## Setting the density of Ga2InP3 (R3) through the pressure

Runs with PET-OMAD-S in UPET are to find the pressure at which the density of Ga2InP3 (R3) is 4.58 g/cm³, within 0.01 g/cm³. Choice of setting is restricted to 0, 1.5, 3 and 4.5 GPa.

Start at 4.5 GPa, giving 4.65 g/cm³.
Value too high. Because pressure raises the density, the search moves to 1.5 GPa. Result: 4.49 g/cm³.
A straight line through the last two results points to about 3.2 GPa. 3 GPa is the nearest setting and gives 4.57 g/cm³.
The target of 4.58 g/cm³ is met within tolerance, so the search stops here.